## Searching sheets that contain antimony for a given ionisation energy

The runs below search 16 sheets that contain antimony for one whose ionisation energy is 6.42 eV, allowing 0.09 eV either way. Each run covers one candidate and uses HSE06 in VASP 6.6.1. The calculations use structures that had first been relaxed with PBE+D3(BJ). The following table collects the band gap of the candidates, as found in earlier calculations.

```
candidate	form	band gap (eV)
Sb2Te3	3 layers	0.425
BiSbI6	2 layers	2.837
MgSbSe3	3 layers	1.670
SbBrO	2 layers	2.403
Bi3SbTe3Se3	2 layers	0.689
Sb2S3	3 layers	0.731
SbBr3	4 layers	2.931
Sb2TeSeS	single layer	1.063
BiSb3Te2Se4	2 layers	0.825
Sb2Te2O	2 layers	0.798
Sb4Se3S3	single layer	1.070
Sb2Se3	3 layers	0.343
BiSb3Te5Se	2 layers	0.598
SbI3	3 layers	2.620
Bi2Sb2Te3Se3	2 layers	0.630
BiSb3Te4Se2	single layer	1.068
```

Among sheets that contain antimony, earlier results suggest that a larger band gap mostly goes with a higher ionisation energy. The search uses this to choose the next candidate.

1. First, Sb2TeSeS is calculated. Its ionisation energy is 5.40 eV.
2. That is below the target. The next candidate therefore has a larger band gap: SbBrO, at 2.403 eV, which gives 7.26 eV.
3. Drawing a straight line through the last two points gives a band gap of roughly 1.798 eV for the target, and the nearest remaining candidate, MgSbSe3 (1.670 eV), yields 6.42 eV.

With this result the search is complete. It took three runs in total.